For TiO2 (P4_2/mnm), the question is which share of Ti replaced by Hf gives a lattice parameter a of 4.65 Å within 0.01 Å. Each run is a PBEsol calculation in VASP. The entries for this crystal cover 0, 25, 50, 75 and 100 % and no other settings.

The search begins at 100 % with a result of 4.81 Å. Because the first run, at the end of the range, gave too high a value, all remaining candidates lie on one side. The next is 50 %, with a result of 4.71 Å. A linear estimate through the last two points gives about 20 %, so the next run is at 25 %. It yields 4.65 Å. With this run the target of 4.65 Å is reached within the tolerance, after three runs in all.